We searched for the pressure at which ZnHgS2 (P6_3mc) had a density of 6.446 g/cm³, allowing a deviation of 0.020 g/cm³. All runs used PET-MAD-S 1.6 in UPET 0.3.1. We could only run calculations at 0, 1.5, 3 and 4.5 GPa, so we limited the search to these settings.

We started at 0 GPa and got 6.050 g/cm³. At this point the value was too low. We knew that pressure raises the density, so we chose 1.5 GPa as the next setting, on the side that this pointed to. It gave 6.191 g/cm³. We drew a straight line through the last two results. It crossed the target at about 4.2 GPa, so we ran the nearest available setting, 4.5 GPa, and got 6.445 g/cm³. Since this was close enough to the target of 6.446 g/cm³, no further runs were needed.